The goal is an in-plane Young's modulus of 65.0 N/m, within 2.0 N/m. We test 10 single layers one by one, using PET-MAD-S 1.6+D3(BJ) in UPET 0.3.1.

Known values of mean nearest-neighbour distance from earlier calculations:

```
candidate  mean nearest-neighbour distance (Å)
WTe2                                     2.747
BAs                                      1.939
BN                                       1.444
ScAsTeSe2                                2.742
LaClO                                    2.627
WMoTe4                                   2.718
SnS2                                     2.572
Sn4SeS7                                  2.579
WSe2                                     2.544
ZrSeS                                    2.609
```

Among single layers, those with a larger mean nearest-neighbour distance mostly have a lower in-plane Young's modulus, according to earlier results. The search uses this trend.

The first candidate is BAs. Its in-plane Young's modulus comes out at 120.9 N/m.

This is too high, so a crystal with a larger mean nearest-neighbour distance is next: SnS2, with 2.572 Å. It gives 69.3 N/m.

Linear estimate: a mean nearest-neighbour distance of about 2.625 Å. Nearest remaining candidate: LaClO, at 2.627 Å. Result: 91.2 N/m.

The result for LaClO moved away from the target, against the rule of thumb. So mean nearest-neighbour distance is not all that counts. The search goes on. Since the value is too high, we try WTe2. Its mean nearest-neighbour distance of 2.747 Å is larger. The result is 64.4 N/m.

It meets the target within the tolerance. The search ends after four runs.